We look for a maximum zone-centre phonon frequency without LO shift of 274.79 cm⁻¹, within 20.00 cm⁻¹, among 11 crystals of space group R3m, calculating one candidate at a time with PET-OMat-S in UPET.

Here is the bulk modulus of each candidate, as found in earlier calculations.

```
candidate     bulk modulus (GPa)
Ta3VCrC5                     275
Si6SnPb                       65
Mg2Zn5CdTe8                   39
HfVWC2                       233
Al3Ga2Sb3As2                  52
TaNbMoC2                     265
GaAuTe2                       41
Ga4InSb4As                    43
Al4Sb3As                      52
MgZn4Te2Se3                   47
ZrTi4V2N7                    272
```

For crystals of space group R3m, earlier results suggest that the maximum zone-centre phonon frequency without LO shift is mostly higher when the bulk modulus is higher. We let this guide the search.

The first candidate is ZrTi4V2N7, with a maximum zone-centre phonon frequency without LO shift of 587.40 cm⁻¹. That is too high, so the next crystal should have a lower bulk modulus: Si6SnPb, with 65 GPa. It gives 435.94 cm⁻¹. Too high. We pick a crystal with a lower bulk modulus, Mg2Zn5CdTe8 (39 GPa), and get 272.88 cm⁻¹. This is the crystal we were looking for.